The task is to find which of 8 crystals of space group Cm that contain sulfur has a formation energy of -0.2164 eV/atom, within 0.0500 eV/atom. For this, the formation energy of one candidate after another is calculated with PET-OMat-S+D3(BJ), using UPET. Each candidate has a known mean atomic mass, and these values are listed in the following table.

\begin{tabular}{lr}
\hline
candidate & mean atomic mass (u) \\
\hline
Bi4TeSeS4 & 117.07 \\
Sn4Se3S5 & 72.67 \\
In8Te2Se3S3 & 94.18 \\
Al2In4Se3S3 & 70.53 \\
Bi3SbTe5S & 141.88 \\
HfSeS & 96.51 \\
Mg4Te3S & 64.01 \\
ZrHf2SeS5 & 76.39 \\
\hline
\end{tabular}

In earlier results for crystals of space group Cm that contain sulfur, crystals with a higher mean atomic mass mostly showed a higher formation energy. Candidates are therefore picked with this trend in mind.

The search is started with Sn4Se3S5. Its formation energy comes out as -0.4778 eV/atom. The value is too low. The next candidate is therefore In8Te2Se3S3, whose mean atomic mass of 94.18 u is higher, and -0.4591 eV/atom is found for it. The result lies below the target. For this reason HfSeS is taken next, as its mean atomic mass is higher (96.51 u). A value of -1.5204 eV/atom is obtained. The rule of thumb does not hold for HfSeS: its result has moved away from the target. Other factors besides mean atomic mass must play a part, and the search is continued. A higher mean atomic mass should bring the value up, so Bi3SbTe5S is chosen, with 141.88 u. Its result is -0.2241 eV/atom. This result lies within the tolerance, and the search among the crystals is stopped here after four runs.